The aim is a volume per atom of 29.88 Å³ for Sb2Te2Se (R-3m), within 0.01 Å³, and the setting to vary is the strain along [11-20] under uniaxial stress. Each run is a PBE+D3(BJ) calculation in the unnamed code. My calculations are limited to the following settings: 0, +0.75, +1.5 and +2.25 %.

The first run, at 0 %, gives 29.74 Å³.

The value so far is too low. Since stretching a crystal usually gives it more volume, I move to +1.5 %, which gives 29.88 Å³. That meets the target 29.88 Å³ within the tolerance, and I stop.